Finding the share of Pd replaced by Pt that gives Pd (fcc) a target mean nearest-neighbour distance

At which share of Pd replaced by Pt does the mean nearest-neighbour distance of Pd (fcc) reach 2.806 Å, within 0.001 Å? I answer this with PBE calculations in VASP 6.6.1. I could only run the calculations at 0, 25, 50, 75 and 100 %.

My first run is at 0 % and yields 2.786 Å.

The first run uses the setting at one end of the range and gives a value that is too low. Only settings on one side remain, so 25 % comes next. It gives 2.788 Å.

The last step went the right way but not far enough, so I go on to 75 %. It gives 2.798 Å.

The last step helped but not enough, so I go on to 100 %, which gives 2.806 Å.

This result is within the tolerance, which ends the search after four runs.